### Choosing the pressure that gives Ba3MgNb2O9 (P-3m1) a wanted density

The question is at which pressure the density of Ba3MgNb2O9 (P-3m1) reaches 6.275 g/cm³, within 0.020 g/cm³. Calculations with PET-OMat-S in UPET answer it. The only settings that can be computed are 0, 2.5, 5, 7.5 and 10 GPa.

A first calculation at 0 GPa yields 5.944 g/cm³. At this point the value is too low. The relevant fact is that pressure raises the density. This points to 5 GPa as the next setting. The run gives 6.165 g/cm³. Drawing a straight line through the last two results gives about 7.5 GPa for the target. The nearest setting available is 7.5 GPa. It yields 6.266 g/cm³. The result falls inside the tolerance. The search is complete.